**Finding a target mean nearest-neighbour distance among crystals of space group Pm that contain sulfur**

Out of 14 crystals of space group Pm that contain sulfur, we look for a crystal whose mean nearest-neighbour distance comes to 2.3129 Å, allowing 0.0300 Å. Its mean nearest-neighbour distance is computed candidate by candidate with PBEsol in VASP. The mean atomic mass is already known for every candidate, and the table below lists it.

```
candidate	mean atomic mass (u)
Fe2SeS3	47.81
NaAuH2S2	47.68
BiSbTe2S	123.60
Pb8TeSe3S4	134.40
Mn3HgSeS3	67.57
MgZn3Te2SeS	73.33
Cd2Hg2Te3S	130.11
Cd6Te3Se2S	103.94
Mg3ZnTe2SeS	63.07
Pb4TeSeS2	137.44
Mg3Zn5Se4S4	52.75
MgZn7S8	46.15
Cd10Te3Se5S2	98.29
Cs2Y2S3O	69.48
```

Earlier results for crystals of space group Pm that contain sulfur show that those with a higher mean atomic mass mostly have a larger mean nearest-neighbour distance as well. This trend guides the choice of which candidate to try next.

The first candidate is MgZn3Te2SeS, and its mean nearest-neighbour distance comes out as 2.4602 Å.

Being above the target, the result points toward a lower mean atomic mass, so we calculate Mg3Zn5Se4S4 (52.75 u) and find 2.3855 Å.

Since the value lies above the target, we turn to a crystal with a lower mean atomic mass, namely MgZn7S8 with 46.15 u, and obtain 2.3271 Å.

This is within the tolerance around the target of 2.3129 Å, so the crystal sought has been found.